To find the strain along [110] under uniaxial stress that brings the Fermi velocity of GaCo (CsCl type) to 3.27 ×10⁵ m/s (within 0.03 ×10⁵ m/s), a series of PBE calculations was run in VASP. Runs are available only at -3.6, -2.4, -1.2 and 0 %.

Run 1 was made at 0 % and gave 2.65 ×10⁵ m/s. Too low at the extreme setting means every candidate left lies on one side of it. The next run uses −2.4 % and returns 2.96 ×10⁵ m/s.

Right direction, but short of the target. Going on to −3.6 % gives 3.25 ×10⁵ m/s. That is within tolerance of the target, so the search stops here.